## Searching among lithium vacancies for a crystal with a set defect formation energy

Using PBE in VASP 6.6.1, I calculate the defect formation energy of 11 lithium vacancies one at a time until one reaches 2.707 eV within 0.200 eV.

I list below the known outward shift of the neighbours of the candidates, as obtained in earlier calculations.

| candidate | crystal structure | defect | mean outward shift of neighbours (Å) |
|---|---|---|---|
| LiAlAg2 | Heusler | Li vacancy, cell of 31 atoms | -0.07 |
| Li2HfF6 | P-31m | Li vacancy, cell of 26 atoms | 0.12 |
| Li2IrReO6 | R-3 | Li vacancy, cell of 39 atoms | 0.11 |
| LiSbTe2 | R-3m | Li vacancy, −1% biaxial strain in the (0001) plane, cell of 27 atoms | 0.02 |
| KLiHfN2 | P-4m2 | Li vacancy, cell of 29 atoms | 0.10 |
| LiAgCl2 | P3m1 | Li vacancy, cell of 35 atoms | 0.22 |
| LiPdPt6 | P4/mmm | Li vacancy, cell of 31 atoms | -0.02 |
| Li3Mg2 | C2/m | Li vacancy (next to 10 Li and 4 Mg), cell of 34 atoms | -0.05 |
| LiNbO3 | R3c | Li vacancy, cell of 39 atoms | 0.11 |
| LiF | I4/mmm | Li vacancy, +0.5% biaxial strain in the (001) plane, cell of 31 atoms | 0.10 |
| LiCrO2 | C2/m | Li vacancy, cell of 31 atoms | 0.07 |

For lithium vacancies, earlier results link a larger outward shift of the neighbours to a higher defect formation energy in most cases. I pick candidates with this in mind.

The search begins with the Li vacancy in LiPdPt6. Its defect formation energy is 2.312 eV.

The result is below the target. Next is the Li vacancy in LiCrO2, with a larger outward shift of the neighbours of 0.07 Å, which gives 2.732 eV.

The search ends with the Li vacancy in LiCrO2, which gives 2.732 eV. I needed two runs.